The goal is a minimum direct gap of 3.266 eV for Ge3N4 (P6_3/m), with a tolerance of 0.020 eV, and the setting we vary is the biaxial strain in the (0001) plane. Each run is a GLLB-SC calculation in GPAW. One thing to keep in mind: the structures were relaxed beforehand with a different method, PBEsol. The set of possible runs is limited to 0, +0.5, +1 and +1.5 %.

We start at 0 % and get 3.416 eV.

So the opening run was at the edge of the range, and it gave too high a value. There is no room to go further out, which means every remaining candidate is on one side. We take +1 % next and get 3.115 eV.

A straight line through the last two results hits the target at roughly +0.50 %. The nearest setting to that is +0.5 %, which gives 3.270 eV.

So the result falls within the tolerance, and the search is finished after three runs.